To locate the biaxial strain in the (0001) plane at which YAl3 (P6_3/mmc) attains a volume per atom of 18.50 Å³ within 0.03 Å³, we performed PBEsol calculations in VASP at several settings. The setup permits computations at -3.6, -2.4, -1.2 and 0 %, and no further settings are included in the series.

The first run, at 0 %, gives 19.18 Å³. As the current result is too high and stretching a crystal usually gives it more volume, the search continues on the side this indicates, with -1.2 %. That run gives 18.83 Å³. A linear estimate based on the two latest runs puts the target near -2.3 %. Running at -2.4 %, the nearest available setting, we obtain 18.56 Å³. Moving on in the same direction, as the last step did not go far enough, we calculate at -3.6 % and obtain 18.41 Å³. The target of 18.50 Å³ is bracketed by the results for -3.6 % and -2.4 %, two neighbouring settings, but both remain outside the tolerance. Of the two, -2.4 % comes closest with 18.56 Å³. Linear interpolation suggests that the target would be met at about -2.9 %.